We searched 12 crystals of space group C2/m for one with a longitudinal speed of sound of 8.787 km/s, within 0.100 km/s. Each candidate was calculated in turn with MACE-MPA-0 in MACE 0.3.16.

Earlier calculations give the volume per atom of every candidate. These values are listed below.

```
candidate   volume per atom (Å³)
MnCoNi6                     11.2
Ca4CSI2                     26.8
LiLa3Au2O6                  19.2
NiRuSi4                     14.1
GaInAg2O4                   14.0
Sn4TeSeS2                   27.6
CuAu3Sn4                    22.8
HfNb5N6                     11.2
Hf5TiN6                     11.4
Al5Ag                       16.6
Ti5NbN6                      9.8
Zr2HfMoS8                   22.3
```

For crystals of space group C2/m, earlier results show that the longitudinal speed of sound is mostly lower where the volume per atom is larger. The search made use of this.

1. The first calculation, for Zr2HfMoS8, gives 3.735 km/s.
2. To raise the result, we chose Ti5NbN6, whose volume per atom is smaller (9.8 Å³). This gives 8.783 km/s.

The result lies within the tolerance. This crystal is the one sought for a target of 8.787 km/s, found after two runs.